### Searching films that contain indium for a target surface energy

Which of 11 films that contain indium has a surface energy of 0.32 J/m², within 0.04 J/m²? The surface energy is calculated with PBE in VASP for one candidate at a time. The table below summarises the mean nearest-neighbour distance of the candidates, known from earlier calculations.

| candidate | crystal structure | film | mean nearest-neighbour distance (Å) |
|---|---|---|---|
| AlGaIn2As4(010) | Cm | 4.2 Å | 2.485 |
| In5As2P2N(11-20) | R3m | 6.2 Å | 2.458 |
| InPdSn(11-20) | P3m1 | 5.1 Å | 2.709 |
| Al4InSb5(100) | Imm2 | 4.5 Å | 2.666 |
| GaInSb2(010) | Cm | 11.6 Å | 2.918 |
| GaInN2(11-20) | P3m1 | 8.5 Å | 1.979 |
| AlGaInN3(11-20) | P3m1 | 9.9 Å | 1.929 |
| In4SeS5(100) | C2 | 4.9 Å | 2.594 |
| Sc3AlIn2N6(100) | C2/m | 20.3 Å | 2.178 |
| InBPN(11-20) | R3m | 10.2 Å | 1.781 |
| In3SbAsN(11-20) | P3m1 | 6.3 Å | 2.454 |

Earlier results for films that contain indium show that those with a larger mean nearest-neighbour distance mostly have a lower surface energy, which guides the choice among these candidates.

First comes InBPN(11-20), with a surface energy of 0.80 J/m².

With the result above the target, Sc3AlIn2N6(100) is chosen for its larger mean nearest-neighbour distance of 2.178 Å. It gives 0.74 J/m².

Too high a result calls for a larger mean nearest-neighbour distance, and In4SeS5(100), with 2.594 Å, gives 0.30 J/m².

Since this is within the tolerance of the target value, this crystal is the one that was looked for, found after three runs.